# Pressure needed for a chosen band gap in MgAl2O4 (spinel)

The aim here is to find the pressure at which MgAl2O4 (spinel) has a band gap of 8.94 eV, to within 0.01 eV. The runs were done with GLLB-SC in GPAW 26.7.0. Be aware that the structures were not relaxed with the same method. The relaxation was done earlier with PBEsol. Calculations are available only at the following settings: 0, 1.5, 3 and 4.5 GPa.

The first run, at 3 GPa, gives 9.11 eV. That is too high, and one run alone does not show which way to move, so a second run was made at 0 GPa. It gives 8.94 eV. This is within the tolerance of the target, so the search stops here after two runs.